The question is which of 12 crystals of four elements reaches an elastic constant C12 of 51.04 GPa, within 5.00 GPa. I compute the candidates one by one with PET-OMAD-S in UPET. From earlier calculations, I already have the mean nearest-neighbour distance for every candidate:

<table>
<tr><th>candidate</th><th>mean nearest-neighbour distance (Å)</th></tr>
<tr><td>TaNb4CN4 (P-6m2)</td><td>2.21</td></tr>
<tr><td>NbVBC (R3m)</td><td>2.14</td></tr>
<tr><td>Ga2InBiP2 (P3m1)</td><td>2.43</td></tr>
<tr><td>Ga3InB2As6 (P3m1)</td><td>2.28</td></tr>
<tr><td>Cu2HgPbTe4 (I-42m)</td><td>2.63</td></tr>
<tr><td>Ga6Sb2AsP3 (P3m1)</td><td>2.42</td></tr>
<tr><td>MgCdAsCl (P-6m2)</td><td>2.62</td></tr>
<tr><td>La2ZnNiSe6 (R-3)</td><td>2.55</td></tr>
<tr><td>GaAuSnS4 (I-4)</td><td>2.34</td></tr>
<tr><td>CsCaIBr2 (P4/mmm)</td><td>3.10</td></tr>
<tr><td>Rb2NbBiO6 (Fm-3m)</td><td>2.19</td></tr>
<tr><td>Li4CdPdPb2 (R3m)</td><td>2.77</td></tr>
</table>

Earlier results for crystals of four elements show that those with a larger mean nearest-neighbour distance mostly have a lower elastic constant C12. I used this to choose among the candidates.

My first calculation is for La2ZnNiSe6 and gives 64.48 GPa.

To bring the value down, I pick Cu2HgPbTe4, with a larger mean nearest-neighbour distance (2.63 Å), and get 41.12 GPa.

A linear estimate gives a mean nearest-neighbour distance of about 2.60 Å. The nearest remaining candidate is MgCdAsCl with 2.62 Å, and its result is 52.68 GPa.

This is the crystal I was looking for.